**Finding a crystal with a chosen maximum zone-centre phonon frequency without LO shift among crystals of three elements**

PBE calculations in the unnamed plane-wave code, one candidate at a time, are used to find which of 10 crystals of three elements has a maximum zone-centre phonon frequency without LO shift of 432 cm⁻¹ to within 10 cm⁻¹. Earlier calculations give the bulk modulus of each candidate:

```
candidate  structure  bulk modulus (GPa)
TiSiO4          Cmmm                 235
Ge3TeS2        P-3m1                  58
YAlP2           P3m1                  60
LiNi3C         Pm-3m                 164
Ta2NbC3        P-3m1                 316
Ga5InP6           Cm                  73
YGaO3            R32                 159
Al2GaAs3        Imm2                  65
Al5AsP4         Imm2                  79
HfW3O8          C2/m                 259
```

The choice of candidates follows a trend seen earlier for crystals of three elements. Those with a higher bulk modulus mostly have a higher maximum zone-centre phonon frequency without LO shift.

1. HfW3O8 is calculated first and gives 705 cm⁻¹.
2. Too high. YGaO3, whose bulk modulus is 159 GPa, is lower in bulk modulus and gives 606 cm⁻¹.
3. Too high, so a crystal with a lower bulk modulus is next: Ga5InP6 (bulk modulus 73 GPa). It gives 366 cm⁻¹.
4. A straight line through the last two results puts the target at a bulk modulus of about 97 GPa. Nearest remaining: Al5AsP4 (79 GPa), which gives 436 cm⁻¹.

The result is close enough to 432 cm⁻¹, and the search ends with this crystal.